Which of 11 crystals that contain silicon has a minimum direct gap of 1.81 eV, within 0.20 eV? We calculate the minimum direct gap candidate by candidate with mBJ in VASP 6.6.1. We first relax all structures with r2SCAN and then run the calculations on them. The candidates and their known mean atomic mass are:

| candidate | structure | mean atomic mass (u) |
|---|---|---|
| SiGe2Sn3N8 | Pm | 46 |
| Si5Ge5Sn2 | Cm | 62 |
| TiSiC2 | P6_3mc | 25 |
| ZrSiC2 | R3m | 36 |
| SiGe2SnO8 | Imm2 | 35 |
| Ag4SiGeS6 | P1 | 60 |
| KAlSiO4 | P6_3 | 23 |
| SiSn | Pmma | 73 |
| Mg2TiSiO6 | Cm | 22 |
| HfSi2GeO8 | Pmmm | 36 |
| HfSiSn2O8 | Pmmm | 48 |

Among crystals that contain silicon, a higher mean atomic mass has mostly gone together with a smaller minimum direct gap in earlier results, and the search makes use of this. The search opens with HfSi2GeO8. Its minimum direct gap is 3.47 eV. The result lies above the target. We move to a higher mean atomic mass and choose HfSiSn2O8 (48 u), which yields 3.20 eV. Too high. Next comes Ag4SiGeS6, with a higher mean atomic mass of 60 u. We obtain 1.77 eV. The value meets the target of 1.81 eV within the tolerance, so this crystal is the one we want.